At what thickness of a film with (10-11) faces does the mean nearest-neighbour distance of BaSi2 (P6/mmm) reach 2.707 Å, within 0.001 Å? We answer this with PBEsol calculations in the unnamed code. We can carry out calculations at 8.7, 11.6, 14.5 and 17.3 Å, and at no other settings.

The run at 11.6 Å comes out at 2.686 Å.

The value is below the target. With only one point the direction is unclear, so a second run at 8.7 Å was made, giving 2.707 Å.

That is within the tolerance of the target, so the search stops here.